The question here is which share of Pt replaced by Ni brings the mean nearest-neighbour distance of AuPdPt2 (Pmm2) to 2.778 Å, within 0.007 Å. We answer it with MACE-MPA-0 calculations in MACE 0.3.16. The choice is limited to the settings that can actually be calculated, namely 0, 25, 50, 75 and 100 %.

To begin with, a run at 100 % gives 2.646 Å. The opening run sat at one end of the range of settings, and its value was too low. With only one direction left to explore, we move to 50 %, which produces 2.669 Å. That step went the right way but not far enough, so the next run is at 0 %, further on. It gives 2.778 Å. With this result inside the tolerance, the search is complete after three runs.

Here is the full list of runs, set out in the order in which they were made.

```
share replaced (%)	mean nearest-neighbour distance (Å)
100	2.646
50	2.669
0	2.778
```